Screening of crystals that contain ruthenium for a specified bulk modulus

The task is to find which of 13 crystals that contain ruthenium has a bulk modulus of 200 GPa, to within 6 GPa. The bulk modulus is calculated for one candidate at a time with MACE-MPA-0 in MACE 0.3.16. The formation energy of each candidate is known from earlier calculations and is listed below.

```
candidate   structure  formation energy (eV/atom)
Ta3GaRu2       P4/mmm                      −0.253
BaSrRuO4         I4mm                      −2.169
CoIrRuSi6        I4mm                      −0.420
NiPtRu6         P-6m2                       0.068
AgRu3            Cmmm                       0.535
MnPdPtRu         Pmmm                      −0.085
BaSrZrRuO6      F-43m                      −2.651
Ba2SrRuO6         R-3                      −2.253
TaAl3Ru2         P4mm                      −0.574
Al3NiPtRu        P4mm                      −0.794
Hf2NiRu        P4/mmm                      −0.600
CoNiRu         P2_1/m                       0.141
Ir3RuO8          Immm                      −1.001
```

For crystals that contain ruthenium, previous results indicate that the bulk modulus is mostly higher where the formation energy is higher. The choice of the next candidate follows this trend.

The first candidate is AgRu3, with a bulk modulus of 236 GPa. Since the value is too high, the search moves to a lower formation energy and takes MnPdPtRu (−0.085 eV/atom), which yields 199 GPa. This is the crystal sought, and the search ends after two runs.